### Which of the crystals that contain lead has the wanted effective hole mass?

Using GLLB-SC in GPAW 26.7.0, we search 13 crystals that contain lead for one with an effective hole mass of 0.74 mₑ, allowing a deviation of 0.02 mₑ. Candidates are calculated one at a time. The structures used here come from an earlier relaxation with HSE06, not with the method of the present calculations. The table below collects the minimum direct gap of the candidates, taken from earlier calculations.

```
candidate	structure	minimum direct gap (eV)
ZnHgPbSe3	P3m1	1.4
SnPb5Te6	C2/m	1.0
SiSnPb2P4	I-4	0.8
MgZnPbSe3	P3m1	2.6
MgPb2SeS2	P-3m1	1.6
MgPbP2	I-42d	1.3
ZnBePbSe3	P3m1	1.8
Li8SnPbO8	Amm2	4.1
ZnSnPbSe3	P3m1	2.0
PbTe	rock salt	1.5
NbAlPb2O6	Fm-3m	4.5
ZnCdPbSe3	P3m1	2.2
CdPb2SeS2	P-3m1	1.5
```

Earlier results for crystals that contain lead show that those with a larger minimum direct gap mostly have a larger effective hole mass. We use this to guide the choice of the next candidate.

1. We begin with SiSnPb2P4. Its effective hole mass comes out as 0.53 mₑ.
2. The value falls short of the target, so we go to a larger minimum direct gap. For ZnHgPbSe3 (minimum direct gap 1.4 eV), the result is 0.63 mₑ.
3. Since the result is below the target, we look for a larger minimum direct gap. MgPb2SeS2, at 1.6 eV, gives 0.29 mₑ.
4. With MgPb2SeS2, the value moved away from the target. The rule of thumb does not hold here, which means the minimum direct gap is not all that counts. We continue. Since the result is below the target, we look for a larger minimum direct gap. MgZnPbSe3, at 2.6 eV, gives 0.73 mₑ.

This result meets the tolerance, so this crystal is the one we wanted.